Among 12 crystals that contain zinc, we look for one with an effective hole mass of 0.13 mₑ ± 0.02 mₑ. Candidates are calculated one by one with PBE+D3(BJ) in GPAW. The geometries come from a prior relaxation with PBEsol. Earlier calculations give the minimum direct gap of each candidate:

| candidate | minimum direct gap (eV) |
|---|---|
| Zn2GaCuS4 (I-42m) | 1.35 |
| MgZnHgTe3 (P3m1) | 0.57 |
| Zn6BeHgS8 (P3m1) | 1.28 |
| MgZn2CdS4 (P3m1) | 1.71 |
| MgZnAsF (P3m1) | 1.08 |
| MgZn3Se4 (I-42m) | 1.65 |
| MgZnCd2Se4 (Amm2) | 1.09 |
| Zn2Cd2TeSe3 (P3m1) | 0.61 |
| Zn2TeSe (P3m1) | 0.62 |
| MgZn3Te4 (I-42m) | 1.53 |
| Zn3Sb2S2Cl8 (C2/m) | 2.80 |
| MgZn6HgS8 (P3m1) | 1.16 |

Earlier results for crystals that contain zinc show that those with a larger minimum direct gap mostly have a larger effective hole mass. This guides the choice. The first calculation, for Zn2TeSe, gives an effective hole mass of 0.23 mₑ. The value is too high. Moving to a smaller minimum direct gap, we take MgZnHgTe3, whose minimum direct gap is 0.57 eV, and obtain 0.14 mₑ. The result meets the target, so this crystal ends the search.